Which of these 13 crystals that contain gallium reaches a formation energy of −0.200 eV/atom, to within 0.050 eV/atom? Candidates were calculated one by one, WC in SIESTA.

The mean nearest-neighbour distance of each candidate is known from earlier calculations:

| candidate | mean nearest-neighbour distance (Å) |
|---|---|
| Al3GaTe3Se (Immm) | 2.788 |
| Ga5InSb3As2P (Cm) | 2.524 |
| GaCd2CuSe4 (Cm) | 2.486 |
| GaCuS2 (Amm2) | 2.273 |
| LuGaO3 (C2/m) | 2.003 |
| Al4GaAsP4 (R3m) | 2.385 |
| AlGaAu2S4 (I-4) | 2.341 |
| GaCuO2 (R3m) | 1.912 |
| GaInSb2 (P-4m2) | 2.723 |
| GaInAsP (Cm) | 2.455 |
| Ga5InN6 (Cm) | 1.969 |
| Sc4AlGaIn2N8 (Cm) | 2.184 |
| ScGa2InS6 (R3) | 2.449 |

Earlier results for crystals that contain gallium show that those with a larger mean nearest-neighbour distance mostly have a higher formation energy. That guides the choice here. First candidate: GaInSb2, with a formation energy of −0.088 eV/atom. Since the value is too high, a smaller mean nearest-neighbour distance is needed. GaCd2CuSe4, with 2.486 Å, gives −0.450 eV/atom. Below target, so the next candidate has a larger mean nearest-neighbour distance: Ga5InSb3As2P at 2.524 Å. It gives −0.184 eV/atom. That is close enough to −0.200 eV/atom to be within the tolerance, so this crystal is the one sought.